The biaxial strain in the (100) plane required for the volume per atom of Sr2I2O (Ibam) to reach 33.039 Å³, within a tolerance of 0.020 Å³, is located by a series of MACE-MPA-0 runs in MACE. The search was confined to the discrete settings -0.5, 0, +0.5 and +1 %.

At +1 %, a value of 33.156 Å³ is obtained. The current value was too high. Given that stretching a crystal usually gives it more volume, a run at +0.5 % was carried out, and 33.049 Å³ was found. The result falls within the tolerance, and the search was terminated at this point.